The aim here is to find the share of I replaced by Br at which the lattice parameter a of ThPbI6 (P-31c) comes to 7.1995 Å, within 0.0300 Å. Each step is an r2SCAN calculation run in the unnamed code. Calculations are available only at 0, 16.7, 66.7, 91.7 and 100 %, so the answer has to be one of these settings.

The first run, at 91.7 %, gives 7.2424 Å. Too high so far. Since one run alone does not show which way to go, a second one follows at 66.7 %, yielding 7.3634 Å. The last step went the wrong way, so the next run is at 100 %, on the other side. It gives 7.1794 Å. The result is therefore acceptable and no further runs are needed.